## Finding the thickness of a film with (001) faces that gives AlNi (P2_13) a chosen mean nearest-neighbour distance

Here the thickness of a film with (001) faces serves as the setting to be tuned. The goal is a mean nearest-neighbour distance of 2.3555 Å for AlNi (P2_13), within 0.0030 Å, as calculated with PET-OMat-S in UPET. Runs could be carried out at 4.6, 6.9, 9.3 and 11.6 Å and at no other setting.

At 9.3 Å, the result is 2.4063 Å.

Since the value is too high and one run gives no direction, the next run is at 11.6 Å. It yields 2.4081 Å.

The search must go the other way. The run at 4.6 Å gives 2.3553 Å.

The search is complete after three runs. At 4.6 Å, the value is 2.3553 Å.